The aim is to find the biaxial strain in the (110) plane at which the mean nearest-neighbour distance of BAs (zinc blende) reaches 2.081 Å, to within 0.001 Å. The mean nearest-neighbour distance is calculated with PBEsol in VASP. Calculations are available only at the following settings: -1, 0, +1 and +2 %.

Starting at 0 %, the result is 2.069 Å.

The next run uses +1 % and gives 2.075 Å. This choice follows from the value so far being too low, since stretching a crystal usually moves its atoms apart.

A linear estimate from the last two runs puts the target at about +2.0 %. The closest setting available is +2 %, and it gives 2.081 Å.

This value is acceptable, being within the tolerance, and the search concludes with three runs in all.